The heat capacity at 300 K of crystals of space group P-4m2 and the choice of a candidate

Which of 14 crystals of space group P-4m2 has a heat capacity at 300 K of 24.1 J/(K·mol of atoms), within 0.3 J/(K·mol of atoms)? The heat capacity at 300 K is calculated with PET-OMAD-S in UPET, one candidate at a time.

Known values of the mean atomic mass for the candidates are as follows.

| candidate | mean atomic mass (u) |
|---|---|
| In2SbP | 96 |
| AlInAs2 | 73 |
| Al4AsP3 | 34 |
| TiSiC2 | 25 |
| ZnBeSe2 | 58 |
| In2AsP | 84 |
| Cd2SeS | 84 |
| InBN2 | 38 |
| InBAs2 | 69 |
| CdZnS2 | 60 |
| InBP2 | 47 |
| Zn4Te3Se | 90 |
| HfTiNi2Sn2 | 97 |
| Li2Zn2AsP | 42 |

Within crystals of space group P-4m2, earlier data show that crystals with a higher mean atomic mass mostly also have a higher heat capacity at 300 K. This is used to direct the search. The search begins with Li2Zn2AsP. Its heat capacity at 300 K is calculated as 22.6 J/(K·mol of atoms). As the value is below the target, ZnBeSe2 is tried next, having a higher mean atomic mass (58 u). It yields 22.0 J/(K·mol of atoms). With ZnBeSe2, the value moved the wrong way, despite the guide. The mean atomic mass does not account for everything, and further candidates are calculated. As the value is below the target, AlInAs2 is tried next, having a higher mean atomic mass (73 u). It yields 23.1 J/(K·mol of atoms). Since the result is too low, In2AsP is chosen next for its higher mean atomic mass of 84 u. The result is 23.3 J/(K·mol of atoms). The value lies below the target. The next candidate has a higher mean atomic mass: Zn4Te3Se, at 90 u, which gives 24.2 J/(K·mol of atoms). The crystal therefore meets the requirement, and the search stops after five runs.